Which of 9 films that contain tellurium has an electron affinity of 3.276 eV, within 0.020 eV? The electron affinity is calculated for one candidate at a time with HSE06@PBE in GPAW. Before these calculations, each structure had been relaxed with PBEsol.

Earlier calculations provide these values of the band gap:

| candidate | crystal structure | film | band gap (eV) |
|---|---|---|---|
| BiSb3Te4Se2(010) | Cm | 4.2 Å | 1.92 |
| Mg3HgTe3S(11-20) | P3m1 | 6.7 Å | 2.63 |
| ZnCd2Te2Se(11-20) | P3m1 | 4.4 Å | 2.77 |
| Zn5Te2Se3(100) | Imm2 | 6.2 Å | 2.62 |
| Zn5Te4Se(100) | I-4 | 14.2 Å | 2.05 |
| NaLiGa2Te4(100) | I-4 | 10.1 Å | 2.33 |
| Pb6TeSe2S3(100) | C2/m | 19.2 Å | 0.61 |
| Mg3TeSeS(11-20) | P3m1 | 8.5 Å | 3.12 |
| Pb3TeSeS(11-20) | P3m1 | 4.3 Å | 2.07 |

Earlier data on films that contain tellurium link the band gap to the electron affinity. A larger band gap there mostly means a smaller electron affinity. This directs the search. Starting with Zn5Te2Se3(100) gives 3.445 eV. Too high. Mg3TeSeS(11-20) is chosen next for its larger band gap of 3.12 eV. The result is 3.099 eV. The last two points, joined by a straight line, reach the target near a band gap of 2.86 eV. ZnCd2Te2Se(11-20) is the nearest candidate left (2.77 eV). It gives 3.186 eV. The value falls short. Moving to a smaller band gap, the next candidate is Mg3HgTe3S(11-20) (2.63 eV). It gives 3.270 eV. The search ends with this crystal, after four runs. Its result is within the tolerance.